The question to be answered is which of 12 crystals of space group P-4m2 has a minimum optical phonon frequency of 79.4 cm⁻¹, within 7.0 cm⁻¹. The minimum optical phonon frequency is calculated for one candidate at a time with RPBE in SIESTA 5.4.2. Earlier calculations provide the mean nearest-neighbour distance for every candidate, as given in the following table.

\begin{tabular}{lr}
\hline
candidate & mean nearest-neighbour distance (Å) \\
\hline
GaAlSb2 & 2.7262 \\
Ge2SnPb & 2.7760 \\
AlInP2 & 2.4645 \\
TaSiC2 & 1.9924 \\
Al2SbAs & 2.5835 \\
NbSiC2 & 1.9909 \\
HfSiC2 & 2.0229 \\
Hg4TeS3 & 2.6433 \\
AlSbP2 & 2.5004 \\
Al2PN & 2.0894 \\
ZrGe2Sn & 2.7211 \\
MoSiC2 & 1.9635 \\
\hline
\end{tabular}

Among crystals of space group P-4m2, a larger mean nearest-neighbour distance has mostly been found to go with a lower minimum optical phonon frequency. The choice of candidates is guided accordingly. The first candidate chosen is Ge2SnPb. Its minimum optical phonon frequency is calculated as 40.5 cm⁻¹. A value below the target calls for a crystal with a smaller mean nearest-neighbour distance. The choice falls on Al2SbAs (2.5835 Å), which yields 81.0 cm⁻¹. This crystal meets the target within the tolerance, and no further candidates are examined after two runs.